# Protocol: selecting one of the sheets that contain zirconium by its band gap

Aim: a crystal among 9 sheets that contain zirconium with a band gap of 0.4 eV, within 0.1 eV. Method: PBE+D3(BJ) in VASP 6.6.1, one candidate at a time.

Known values of the mean nearest-neighbour distance, from earlier calculations, for each candidate:

| candidate | form | mean nearest-neighbour distance (Å) |
|---|---|---|
| ZrHfTeSe3 | 2 layers | 2.700 |
| Zr2TeSe3 | single layer | 2.717 |
| ZrNCl | single layer | 2.337 |
| Zr2PtSnS8 | single layer | 2.472 |
| ZrHfTe2S2 | 2 layers | 2.648 |
| ZrBrN | parallel, Br over N | 2.391 |
| ZrHf3S8 | single layer | 2.541 |
| ZrTiAs2Br2 | single layer | 2.586 |
| ZrPtSn2Se8 | 2 layers | 2.581 |

In earlier results for sheets that contain zirconium, the ones with a larger mean nearest-neighbour distance have mostly shown a smaller band gap. This guides which candidate I try next.

I start with ZrHfTe2S2. Its band gap comes out as 0.0 eV. The last value is too low. I continue with ZrPtSn2Se8, whose mean nearest-neighbour distance of 2.581 Å is smaller, and get 0.4 eV. This crystal is the one I was looking for, so the search ends here.